# Crystals that contain palladium selected by their net spin moment per atom

We ask which of 12 crystals that contain palladium has a net spin moment per atom of 1.04 μB, within 0.04 μB. The net spin moment per atom is calculated with TPSS in VASP, one candidate at a time. The structures used here had previously been relaxed with PBEsol. Earlier calculations give the density of states near the Fermi level of each candidate, as listed in the following table.

<table>
<tr><th>candidate</th><th>structure</th><th>DOS within 0.2 eV of the Fermi level (states/eV per atom)</th></tr>
<tr><td>Fe3PdN</td><td>Pm-3m</td><td>0.757</td></tr>
<tr><td>CoNi2Pd</td><td>P-6m2</td><td>1.202</td></tr>
<tr><td>Fe2Pd3Pt3</td><td>P4mm</td><td>0.937</td></tr>
<tr><td>NiPd</td><td>R-3m</td><td>1.331</td></tr>
<tr><td>FeCoNiPd</td><td>Pmmm</td><td>0.530</td></tr>
<tr><td>MnFePdPt</td><td>Pmmm</td><td>1.029</td></tr>
<tr><td>Fe2CoPd</td><td>Cmmm</td><td>0.816</td></tr>
<tr><td>CoNi2Pd</td><td>Pmm2</td><td>1.347</td></tr>
<tr><td>Fe2Ni2PdPt3</td><td>Pmmm</td><td>0.807</td></tr>
<tr><td>CoNi6Pd</td><td>Pmm2</td><td>1.552</td></tr>
<tr><td>CoNi2Pd3</td><td>Amm2</td><td>1.354</td></tr>
<tr><td>MnPd2Ge</td><td>Heusler</td><td>0.470</td></tr>
</table>

Earlier results for crystals that contain palladium show that those with a higher density of states near the Fermi level mostly have a smaller net spin moment per atom. This trend guides the choice among the candidates.

Starting with CoNi2Pd (Pmm2), we obtain a net spin moment per atom of 0.87 μB. Since the value is too low, we move to a crystal with a lower density of states near the Fermi level, namely CoNi2Pd (P-6m2) at 1.202 states/eV per atom. Its result is 0.84 μB. Contrary to the expected tendency, CoNi2Pd (P-6m2) lies further from the target. The density of states near the Fermi level alone does not decide the outcome, and we continue. Being below the target, this result leads us to Fe2Pd3Pt3, which has a lower density of states near the Fermi level of 0.937 states/eV per atom. The calculation returns 1.07 μB. This crystal is therefore the one being looked for, and the search stops.